The question is this. At which pressure does the minimum direct gap of ScInO3 (R32) reach 3.269 eV, within 0.009 eV? We answer it with calculations using PBEsol in GPAW 26.7.0. Not every setting can be computed. The runs are limited to 0, 2, 4, 6 and 8 GPa.

The search begins at 0 GPa, and this run gives 3.129 eV.

The opening run, at one extreme of the settings, fell short of the target. Because of this, only settings on one side are left. We try 2 GPa next and obtain 3.179 eV.

The last two runs define a straight line. It meets the target at about 5.6 GPa, so we take the nearest setting, 6 GPa. The result is 3.265 eV.

This meets the target of 3.269 eV within the tolerance. The search took three runs.